## Matching a desired defect formation energy within a set of point defects in crystals that contain titanium

The question here is which of 10 point defects in crystals that contain titanium has a defect formation energy of 1.00 eV, within 0.10 eV. The defect formation energy is calculated with PBEsol in VASP, one candidate at a time.

The following table gives the outward shift of the neighbours of the candidates, as found in earlier calculations.

| candidate | crystal structure | defect | mean outward shift of neighbours (Å) |
|---|---|---|---|
| TiAl2 | Cmcm | Al vacancy (next to 8 Al and 4 Ti), cell of 35 atoms | 0.0 |
| TiAl2Mo3C2 | P3m1 | Ti vacancy, cell of 31 atoms | 0.0 |
| Ti2CoNi3Si6 | Amm2 | Ni-on-Si antisite (next to 2 Co, 2 Ni, 4 Si and 2 Ti), cell of 24 atoms | 0.0 |
| HfTiN2 | P4/mmm | Ti vacancy, +2% biaxial strain in the (001) plane, cell of 31 atoms | 0.1 |
| HfTiGe2O8 | Immm | Ge vacancy, cell of 35 atoms | 0.2 |
| HfTiO4 | Pmc2_1 | Ti-on-Hf antisite, cell of 24 atoms | -0.1 |
| TiPt3 | Cmmm | Pt vacancy (site 1 of 2), −0.5% biaxial strain in the (110) plane, cell of 31 atoms | -0.1 |
| Ti4Pt4SiGe3 | Amm2 | Ti vacancy (site 2 of 3), cell of 23 atoms | 0.0 |
| TiIrO4 | P-42_1m | Ir vacancy, cell of 23 atoms | 0.1 |
| TiMo3N4 | P6_3/mmc | N vacancy (next to 6 Mo), cell of 31 atoms | 0.0 |

Earlier results help here. Among point defects in crystals that contain titanium, those whose outward shift of the neighbours is larger mostly have a defect formation energy that is higher, and this guides the choice.

1. We begin with the Al vacancy in TiAl2, which gives 1.78 eV.
2. Since the result is too high, we move to the Ti-on-Hf antisite in HfTiO4, whose outward shift of the neighbours of -0.1 Å is smaller. Its result is 1.01 eV.

This is the crystal that was sought, so the search ends here.